Search over pressure for Al6CoCu4Ir (P2/m). Goal: density = 7.19 g/cm³ within 0.03 g/cm³. Runs: PBEsol, VASP. Runs are available only at 0, 4, 8 and 12 GPa.

Initial setting 0 GPa, result 6.82 g/cm³.

Because pressure raises the density, a value that is too low calls for a step toward 4 GPa. Run at 4 GPa: 7.01 g/cm³.

A line through the last two results gives about 7.8 GPa. Nearest setting is 8 GPa, result 7.18 g/cm³.

That meets the tolerance. No further runs needed.